## Finding a crystal with a given maximum zone-centre phonon frequency without LO shift among crystals that contain sulfur

This search looks through 9 crystals that contain sulfur for a maximum zone-centre phonon frequency without LO shift of 403.2 cm⁻¹, within 5.0 cm⁻¹. I ran PBEsol calculations in VASP for one candidate after another.

From earlier calculations I already have the mean nearest-neighbour distance for every candidate, as shown in the following table.

```
candidate   structure  mean nearest-neighbour distance (Å)
Mg2Cd3TeS4      I-4m2                               2.5151
Cd3HgSe2S2       Pmm2                               2.5737
SrHfSb2S2        P4mm                               2.7302
CsTlP2S6         Imm2                               2.2923
Zn4CdSe3S2      I-4m2                               2.4007
Li3SbTe3S         R3m                               2.5142
ZnHgS2            R3m                               2.3761
Mg2Zn3TeS4        R3m                               2.3851
Cd3TeS2         I-4m2                               2.5868
```

For crystals that contain sulfur, earlier results show that a larger mean nearest-neighbour distance mostly goes with a lower maximum zone-centre phonon frequency without LO shift, and I choose the next candidate on that basis.

My first calculation was for CsTlP2S6. It gave 625.4 cm⁻¹. The result is above the target. Next came Cd3TeS2, with a larger mean nearest-neighbour distance of 2.5868 Å, which gave 266.2 cm⁻¹. A straight line through the last two results puts the target at a mean nearest-neighbour distance of about 2.4745 Å. Of the remaining candidates, Li3SbTe3S comes nearest (2.5142 Å), and it gave 401.1 cm⁻¹. This crystal is the one I was looking for.